We have been determining, by calculation with r2SCAN in the unnamed code, which share of C replaced by Ge gives SiC (wurtzite) a maximum zone-centre vibration frequency of 772.06 cm⁻¹ to within 20.00 cm⁻¹. The calculations could only be carried out at 0, 16.7, 50, 83.3 and 100 %, so the answer has to be read from these settings.

A first run at 0 % yielded 855.83 cm⁻¹.
Since the first result was too high and had come from a setting at the edge of the range, every remaining candidate lay on a single side of it. The search moved to 50 %, and this run gave 769.92 cm⁻¹.
The run at 50 % gave 769.92 cm⁻¹, which satisfies the target of 772.06 cm⁻¹. In total the search took two runs.
By interpolation between the runs, exactly 772.06 cm⁻¹ corresponds to a setting of about 48.8 %.